The question addressed here is at which biaxial strain in the (111) plane the density of AlSb (zinc blende) reaches 4.090 g/cm³, within 0.010 g/cm³, and it is answered by r2SCAN+SOC calculations in VASP. Calculations are available only at 0, +1, +2 and +3 %, so the answer can be given only in terms of these settings.

At +1 %, the initial run produces 4.116 g/cm³. It is established that stretching a crystal usually lowers its density. As the value found up to this point is too high, the search continued at +3 %, where the calculation gave 3.996 g/cm³. Because the results at +1 % and +3 % lie on either side of the target, +2 %, a setting between the two, is chosen next, and it gives 4.056 g/cm³. The search ends without a setting that meets the tolerance. The target of 4.090 g/cm³ lies between the results at the neighbouring settings +1 % and +2 %, yet neither comes close enough, the nearer being +1 % with 4.116 g/cm³. A straight line between the two results would reach the target at about +1.4 %.